At which biaxial strain in the (0001) plane does the density of states near the Fermi level of FeNi3 (R-3m) reach 1.189 states/eV per atom, within 0.004 states/eV per atom? I answer this question with PBE calculations in SIESTA 5.4.2. Before these calculations, I relaxed the crystal structures with PBEsol. I can only run the calculation at the following settings: -2, -1, 0, +1 and +2 %.

A run at 0 % comes first, and it yields 1.156 states/eV per atom. That is too low, and a single run does not tell me which way to go, so I make a second run at −2 %. It gives 1.138 states/eV per atom.

The direction was wrong. On the other side, at +1 %, the value is 1.186 states/eV per atom. That meets the tolerance, and the search is complete.